For 11 crystals of four elements, the task is to find one whose volume per atom equals 44.7 Å³ within 0.8 Å³, by calculating the volume per atom of single candidates in VASP with r2SCAN.

For guidance, the mean atomic mass of every candidate, known in advance, is tabulated below.

```
candidate,structure,mean atomic mass (u)
In4AsPN2,I-42m,74.1
Ba2PbBiO6,C2/m,78.7
SrCaZr2O6,Cmmm,40.6
MgBeGe2P4,I-4,37.8
Zr2HfTiO8,P-1,44.7
Al3In3WO12,R3,42.2
Sc2AlIn3N6,Fmmm,45.4
MgZn2CdTe4,Cm,97.2
Zr2SnPb3O9,Cm,71.1
ZrTi2Nb2N5,R3m,44.3
Cs4ZnAsP,R3m,100.4
```

In earlier results for crystals of four elements, the mean atomic mass and the volume per atom mostly rise together: a higher mean atomic mass goes with a larger volume per atom. This trend is used in selecting the next candidate. The search begins with Zr2HfTiO8, giving 12.1 Å³. As the last result is too low, Cs4ZnAsP, with a higher mean atomic mass (100.4 u), was calculated next and gave 44.6 Å³. The target is met by Cs4ZnAsP, at 44.6 Å³. The search required two runs.